**Finding a crystal with a wanted volume per atom among crystals of space group R-3c**

We searched 12 crystals of space group R-3c for a volume per atom of 23.38 Å³ within 0.80 Å³, calculating one candidate at a time with PBE in VASP. Each candidate with its known mean atomic mass:

| candidate | mean atomic mass (u) |
|---|---|
| Ta3Br2 | 141 |
| Si3C2 | 22 |
| Ta3H2 | 109 |
| Be2H3 | 4 |
| Si3N2 | 22 |
| In2O3 | 56 |
| Sr3Cl2 | 67 |
| Ta3I2 | 159 |
| Pb3Se | 175 |
| Ga3P2 | 54 |
| Zr2C3 | 44 |
| Be2S3 | 23 |

Earlier results for crystals of space group R-3c show that those with a higher mean atomic mass mostly have a larger volume per atom, which guides the choice.

Starting with Be2S3, the volume per atom comes out as 14.11 Å³.

Since the value is too low, we pick Ta3H2 with its higher mean atomic mass (109 u) and obtain 11.94 Å³.

With Ta3H2, the value went the wrong way, which shows that the mean atomic mass is not the only factor. We go on. Since the value is too low, we pick Pb3Se with its higher mean atomic mass (175 u) and obtain 31.97 Å³.

The last two results, joined by a straight line, suggest a mean atomic mass of roughly 147 u. The remaining candidate nearest to it, Ta3Br2 at 141 u, yields 20.10 Å³.

By a straight line through the last two results, the target lies at a mean atomic mass of about 150 u. The closest remaining crystal, Ta3I2 (159 u), gives 23.66 Å³.

This lies close enough to the target of 23.38 Å³, which makes this crystal the answer.